At which uniaxial strain along x does the volume per atom of TiC (rock salt) reach 10.04 Å³, within 0.01 Å³? You answer this with r2SCAN calculations in the unnamed plane-wave code. You can run the calculation only at -4.88, -0.93, -0.67, 0, +0.97 and +3.52 %.

The search begins at 0 %, which gives 10.13 Å³.
So far the result is too high. We know that stretching a crystal usually gives it more volume. This tells us which side to search, and the next run uses -4.88 %, which gives 9.64 Å³.
From a linear estimate, the target lies at about -0.90 %. You run the nearest setting, -0.93 %, which gives 10.04 Å³.
With this result the search is complete.

All runs from the steps above appear in the next table, in the order in which they were made.

```
strain (%)  volume per atom (Å³)
0                          10.13
-4.88                       9.64
-0.93                      10.04
```